Suppose we need the volume per atom of Al4GaBN6 (Cm) to be 9.883 Å³, to within 0.020 Å³. At which pressure does that happen? Calculations with PBE in VASP 6.6.1 can tell us. Before you choose, check which settings are available. The calculations exist only for 0, 3, 6 and 9 GPa.

To begin, a run at 0 GPa yields 10.027 Å³.

So far the value is too high. Since pressure lowers the volume per atom, the next setting should lie on the side this points to, so we try 3 GPa. It gives 9.884 Å³. Since this lies within the tolerance, no further runs are needed.